This search looks for the pressure at which the lattice parameter c of Co2Ir (P3m1) comes to 12.191 Å, within 0.005 Å. Each run uses SevenNet-0 in SevenNet 0.13.0. Only the values 0, 1.5, 3 and 6 GPa can be sampled in the calculations.

At 3 GPa, the first run gives 12.238 Å.

The value so far is too high. We know that pressure usually shortens the lattice parameters. The next run therefore used 6 GPa. It gave 12.188 Å.

This meets the target of 12.191 Å within the tolerance. The search ends.

The runs, interpolated, place an exact 12.191 Å at about 5.82 GPa.